We search 14 crystals that contain magnesium for an effective electron mass of 0.256 mₑ, within 0.030 mₑ. Each candidate needs its own calculation. These use LDA in CP2K. Before these calculations, all structures were relaxed with PBE. We start from known values. The table shows the minimum direct gap of each candidate, taken from earlier calculations.

<table>
<tr><th>candidate</th><th>structure</th><th>minimum direct gap (eV)</th></tr>
<tr><td>Mg2ZnTe2S</td><td>P3m1</td><td>0.35</td></tr>
<tr><td>MgZn7O8</td><td>R3m</td><td>0.67</td></tr>
<tr><td>MgZn4Se4S</td><td>R3m</td><td>1.09</td></tr>
<tr><td>MgZn4O5</td><td>I-4m2</td><td>0.89</td></tr>
<tr><td>MgSiO3</td><td>C2/m</td><td>4.61</td></tr>
<tr><td>MgZnSe2</td><td>R3m</td><td>1.26</td></tr>
<tr><td>MgSnBi2O6</td><td>Cm</td><td>2.84</td></tr>
<tr><td>MgTiO3</td><td>I4/mcm</td><td>2.14</td></tr>
<tr><td>Mg3CdO4</td><td>P2/m</td><td>1.57</td></tr>
<tr><td>MgZnCdO3</td><td>P3m1</td><td>0.81</td></tr>
<tr><td>Mg2SnS4</td><td>Pnma</td><td>1.82</td></tr>
<tr><td>MgO</td><td>P6_3mc</td><td>3.10</td></tr>
<tr><td>MgCd4Te5</td><td>Imm2</td><td>0.70</td></tr>
<tr><td>MgTiO3</td><td>C2/m</td><td>2.79</td></tr>
</table>

Earlier results for crystals that contain magnesium show a trend. Those with a larger minimum direct gap mostly have a larger effective electron mass. We use this to choose the next candidate.

The first calculation is for MgTiO3 (I4/mcm). It gives 0.750 mₑ. The last result is too high. We therefore try MgZnSe2, whose minimum direct gap of 1.26 eV is smaller. This gives 0.105 mₑ. By a straight line through the last two results, we need a minimum direct gap of about 1.47 eV. Mg3CdO4 has 1.57 eV, the nearest value left. Its result is 0.252 mₑ. The tolerance is met. We have found the crystal we were looking for.